The question is which of 12 crystals that contain tantalum has a formation energy of −1.5469 eV/atom, within 0.0600 eV/atom. To answer it, the formation energy is calculated with PET-MAD-S 1.6 in UPET 0.3.1, one candidate after the other.

The volume per atom of each candidate is known from earlier calculations and is listed below.

```
candidate          volume per atom (Å³)
TaMo5 (P4/mmm)                    16.10
TaMo (CsCl type)                  16.79
ZrTi2TaSi8 (Amm2)                 14.85
ZrTa2Au (Ama2)                    18.66
ZrTa5CN5 (P3m1)                   10.93
TiTaNbN3 (Pmm2)                   10.45
Ta4NbMoC6 (Cm)                    11.03
ZrTi2Ta2N5 (R3m)                  10.54
Ta2N (P-31m)                      13.35
TaNbW2Si6Ge2 (Pm)                 14.29
TaV2Si3C6 (P3m1)                  11.33
TaSiGe2 (R3m)                     22.86
```

Earlier results indicate that, for crystals that contain tantalum, the formation energy is mostly higher where the volume per atom is larger. The choice of candidates follows this pattern.

Calculating TaNbW2Si6Ge2 first gives a formation energy of −0.2691 eV/atom. This is too high, so a crystal with a smaller volume per atom is tried next: TiTaNbN3, whose volume per atom is 10.45 Å³. It gives −1.5378 eV/atom. The result is close enough to −1.5469 eV/atom, so this crystal is the one the search was looking for.